## Searching crystals of 5 elements for a wanted formation energy

The aim is to find, among 12 crystals of 5 elements, one with a formation energy of -3.24 eV/atom, within 0.10 eV/atom. We calculate the formation energy for one candidate at a time with SevenNet-l3i5 in SevenNet 0.13.0.

The mean nearest-neighbour distance of every candidate is already known from earlier calculations:

```
candidate      structure  mean nearest-neighbour distance (Å)
AlGaIn4As5P           Cm                                 2.56
ScAlGaInSe6           R3                                 2.61
Zn2Hg2TeSe2S         R3m                                 2.54
ScAlGaInO6            R3                                 1.97
Sc2TaNbFe2Ru2       P4mm                                 2.67
SrHfTiSnO6          Pmm2                                 2.05
BaSrZrSnO6           I-4                                 2.23
BaAlBO3F2          P-62c                                 1.75
BaSrZrHfO6        P4/nmm                                 2.26
AlGaIn2S5O            Cm                                 2.30
Na2Pb6BiSbO12        R-3                                 2.21
Al3GaIn2As3N3         Cm                                 2.10
```

In earlier results for crystals of 5 elements, the ones with a larger mean nearest-neighbour distance have mostly had a higher formation energy too. We use this to pick the next candidate.

1. A first calculation for ScAlGaInO6 gives a formation energy of -2.44 eV/atom.
2. Too high. We move to a smaller mean nearest-neighbour distance and try BaAlBO3F2 (1.75 Å), which gives -3.20 eV/atom.

This is the crystal the search was after, found after two runs.